### Setting the lattice parameter a of TaC (rock salt) by varying the share of Ta replaced by Zr

We ask at which share of Ta replaced by Zr the lattice parameter a of TaC (rock salt) reaches 4.536 Å, within 0.010 Å. We answer this with PET-OMAD-S calculations in UPET 0.3.1. Calculations are available only at 0, 25, 50, 75 and 100 %.

At 25 %, the first calculation yields 4.487 Å. The result lies below the target. A second run at 50 % is needed to find the direction. It yields 4.541 Å.

The search is complete after two runs, as this result lies within the tolerance. By interpolation, the setting for exactly 4.536 Å is about 47.7 %.